We look for the pressure that brings the minimum direct gap of YScO3 (P6_3/mmc) to 3.270 eV (tolerance 0.007 eV), calculating with PBEsol in CP2K 2026.2. The structures come from an earlier relaxation with PBE. Calculations can be done at 0, 3, 6 and 9 GPa and at no other setting.

The first run, at 0 GPa, gives 3.219 eV.
Too low on the first run, at the edge of the range. Only one direction is left to search. With 3 GPa, the result is 3.268 eV.
With 3.268 eV at 3 GPa, the target is met after two runs.